## Search for the pressure that yields a target lattice parameter a in Sr2ZrTiO6 (I4/m)

A target lattice parameter a of 5.60 Å for Sr2ZrTiO6 (I4/m), within 0.01 Å, is approached by varying the pressure, with each run computed using rigid-ion Morse in LAMMPS. The search was confined to the discrete settings 0, 2, 4, 6 and 8 GPa.

The first run, at 2 GPa, gives 5.67 Å. The value obtained so far was too high. Since pressure usually shortens the lattice parameters, the search was moved to 4 GPa, where 5.64 Å was obtained. Linear estimation based on the last two runs gives a setting of about 6.7 GPa. The run at 6 GPa, the closest available, results in 5.62 Å. A linear estimate from the last two runs places the target near 8.0 GPa, so the closest available setting, 8 GPa, is used next and yields 5.60 Å. The target of 5.60 Å is thus met within the tolerance, and no further runs were required.